Ti3CN2 (Immm): in-plane stress against biaxial strain in the (010) plane

We look for the biaxial strain in the (010) plane at which Ti3CN2 (Immm) has an in-plane stress of -9.6 GPa. A deviation of up to 2.0 GPa is accepted. Each run is a MACE-MPA-0 calculation with MACE. Runs are only possible at -2.4, -1.2, +1.2 and +2.4 %.

Run 1 is at -2.4 % and gives -18.5 GPa.

The search stands at a value that is too low. It is known that more stretching needs more tensile stress. Following that, the next setting is -1.2 %. It gives -8.6 GPa.

That is within the tolerance of the target. The search ends here.